We search 10 films that contain arsenic for an ionisation energy of 4.504 eV, allowing 0.040 eV. The ionisation energy of each candidate is computed separately with SCAN in VASP. All crystals entered the calculations in structures previously relaxed with r2SCAN. Below is the band gap of each candidate, as obtained in earlier calculations.

| candidate | crystal structure | film | band gap (eV) |
|---|---|---|---|
| AlGa2Sb2As(11-20) | P3m1 | 4.2 Å | 1.513 |
| CdGeAs2(110) | I-42d | 8.6 Å | 0.744 |
| NaBeAs(11-20) | P6_3/mmc | 7.6 Å | 2.029 |
| GaAlAs2(100) | Pmn2_1 | 8.0 Å | 1.347 |
| GaAs(110) | zinc blende | 22.0 Å | 0.986 |
| AlIn2As2P(010) | Imm2 | 6.2 Å | 0.780 |
| BaAgAs(11-20) | P6_3/mmc | 11.4 Å | 0.188 |
| Al5AsP4(100) | Imm2 | 7.8 Å | 1.733 |
| KSn2AsBr2(11-20) | P-6m2 | 6.3 Å | 0.336 |
| In3SbAs2(100) | I-4m2 | 4.4 Å | 1.195 |

For films that contain arsenic, earlier results link a larger band gap to a higher ionisation energy in most cases. Candidates are picked with this in mind.

First, CdGeAs2(110): the result is 5.179 eV. To bring the value down, the next candidate has a smaller band gap. This is BaAgAs(11-20) at 0.188 eV, giving 3.518 eV. From the last two results, a linear estimate points to a band gap of roughly 0.518 eV. Among those left, KSn2AsBr2(11-20) is closest with 0.336 eV. It returns 4.527 eV. That meets the target of 4.504 eV within the tolerance. The search ends here, after three runs.